The task is to find the share of Cu replaced by Ag at which LiCuS (P4_2/mmc) has a mean nearest-neighbour distance of 2.47 Å, allowing a deviation of 0.01 Å. To do so, we perform calculations with PBEsol in the unnamed code. The available settings are limited to 0, 25, 50, 75 and 100 %, and the answer must be sought among these.

We begin at 25 % and obtain 2.40 Å. This is too low. Since a single run does not tell us in which direction to go, we make a second run at 50 %, which gives 2.45 Å.

We moved the right way, but not far enough. The next run is therefore at 75 %, further on, and gives 2.47 Å. This lies within the tolerance, and we stop the search at this point.

The table below lists all the runs described above, in the order in which they were carried out.

```
share replaced (%)  mean nearest-neighbour distance (Å)
25                                                 2.40
50                                                 2.45
75                                                 2.47
```